## Finding a target band gap among crystals of space group P-6m2 that contain fluorine

Goal: a band gap of 1.508 eV, within 0.100 eV. Candidates: 8 crystals of space group P-6m2 that contain fluorine. Method: PBE in SIESTA, one candidate per run.

Earlier calculations give the mean nearest-neighbour distance of each candidate:

```json
[
  {"candidate": "HfGaP2F", "mean nearest-neighbour distance (Å)": 2.3679},
  {"candidate": "Hg2AsF", "mean nearest-neighbour distance (Å)": 2.6372},
  {"candidate": "HfGaAs2F", "mean nearest-neighbour distance (Å)": 2.4514},
  {"candidate": "KCaCO3F", "mean nearest-neighbour distance (Å)": 1.7930},
  {"candidate": "HfGaN2F", "mean nearest-neighbour distance (Å)": 1.9967},
  {"candidate": "KCdCO3F", "mean nearest-neighbour distance (Å)": 1.7907},
  {"candidate": "NaZnCO3F", "mean nearest-neighbour distance (Å)": 1.6548},
  {"candidate": "KPbCO3F", "mean nearest-neighbour distance (Å)": 1.8766}
]
```

Among crystals of space group P-6m2 that contain fluorine, earlier results link mean nearest-neighbour distance and band gap: those with a larger mean nearest-neighbour distance mostly have a smaller band gap. This helps us pick. The first candidate is NaZnCO3F. Its band gap comes out at 2.011 eV. This is too high. So the next crystal should have a larger mean nearest-neighbour distance. We take KCdCO3F, with mean nearest-neighbour distance 1.7907 Å. It gives 1.847 eV. A straight line through the last two results puts the target at a mean nearest-neighbour distance of about 2.0716 Å. Of the remaining candidates, HfGaN2F comes nearest (1.9967 Å). It gives 1.494 eV. So the search ends with this crystal, close enough to 1.508 eV.